We seek, among 10 films that contain selenium, a crystal with an ionisation energy of 4.564 eV to within 0.040 eV. Each candidate is calculated in turn with PBE, using VASP 6.6.1. The geometries on which these values rest were obtained earlier by relaxation with PBEsol. The band gap of each candidate is already known from earlier calculations and is listed in the following table.

```
candidate	crystal structure	film	band gap (eV)
GaCuSe2(110)	I-42d	4.0 Å	1.878
Sn2SeS(11-20)	R-3m	8.3 Å	0.766
HgSe(11-20)	wurtzite	8.7 Å	0.767
ZnCd2SeS2(010)	Imm2	18.2 Å	1.377
Cd2TeSe(11-20)	R3m	11.1 Å	1.226
Cd5TeSeS3(11-20)	R3m	8.5 Å	1.447
SnPbTeSe(11-20)	R3m	8.8 Å	0.750
SnPb2TeSe2(010)	Imm2	12.4 Å	0.699
ZnHg4Se5(11-20)	R3m	4.3 Å	1.314
Pb6Te3Se2S(010)	C2/m	19.9 Å	0.422
```

Earlier results for films that contain selenium show that those with a larger band gap mostly have a higher ionisation energy as well, and this guides the choice among the candidates.

1. Taking ZnHg4Se5(11-20) as the first candidate, we obtain an ionisation energy of 5.376 eV.
2. Since the result exceeds the target, we turn to a smaller band gap and take SnPb2TeSe2(010), with 0.699 eV, which gives 4.194 eV.
3. Taking the last two results as lying on a straight line, one expects the target near a band gap of 0.892 eV. We therefore calculate HgSe(11-20), whose band gap of 0.767 eV is the closest left, and obtain 5.405 eV.
4. As the last result is too high, we move to SnPbTeSe(11-20), whose band gap is smaller at 0.750 eV, and obtain 4.543 eV.

This meets the target 4.564 eV within the tolerance, and the search among the crystals concludes after four runs.